## Looking through crystals that contain tantalum for the right formation energy

The question was which of these 10 crystals that contain tantalum reaches a formation energy of -1.386 eV/atom, give or take 0.050 eV/atom. I worked through them one by one with LDA in GPAW 26.7.0.

The table below lists the mean nearest-neighbour distance of each candidate, which I took from earlier calculations.

```
candidate,structure,mean nearest-neighbour distance (Å)
HfTaGe2,P4/mmm,2.61
TaCu3Te4,P-43m,2.56
Ta3Au,Pm-3n,2.65
HfTaSi2,P4/mmm,2.58
TaNb2Ru2W,P4mm,2.70
HfTaSiC,R3m,2.31
YTaGe2O6,Fm-3m,2.15
TaAsCl,P-6m2,2.58
TaMo2N3,P-6m2,2.16
TaNbN2,P2/m,2.14
```

Earlier results for crystals that contain tantalum show that those with a larger mean nearest-neighbour distance mostly have a higher formation energy, so I used that to guide my choice. I started with TaCu3Te4, whose formation energy came out at -0.227 eV/atom. The result exceeded the target, and a candidate with a smaller mean nearest-neighbour distance was chosen, TaMo2N3 at 2.16 Å. This gave -0.988 eV/atom. Too high. Next I took TaNbN2, whose mean nearest-neighbour distance is smaller (2.14 Å), and got -1.380 eV/atom. That makes this the crystal I was after, matching -1.386 eV/atom closely enough.